The task is to find the strain along [111] under uniaxial stress that brings the density of TiNiGe (half-Heusler) to 6.692 g/cm³, within 0.006 g/cm³. Each run is a calculation with HSE06 in the unnamed plane-wave code. Runs are possible only at the settings 0, +0.8, +1.6 and +2.4 %.

Start with a run at +2.4 %. This gives 6.675 g/cm³. We have a value that is too low. It is known that stretching a crystal usually lowers its density. That points the search toward +0.8 %. With +0.8 % we obtain 6.734 g/cm³. From the last two points, a straight line predicts the target at roughly +1.94 %. We choose +1.6 %, which is closest. The result is 6.705 g/cm³. No available setting meets the tolerance. The target 6.692 g/cm³ falls between the results for +1.6 % and +2.4 %, which are neighbours. We report +1.6 % as the closest, giving 6.705 g/cm³. Linear interpolation puts the target near +1.95 %.

All runs from this exercise are collected in the following table. The order is the order of calculation.

<table>
<tr><th>strain (%)</th><th>density (g/cm³)</th></tr>
<tr><td>2.4</td><td>6.675</td></tr>
<tr><td>0.8</td><td>6.734</td></tr>
<tr><td>1.6</td><td>6.705</td></tr>
</table>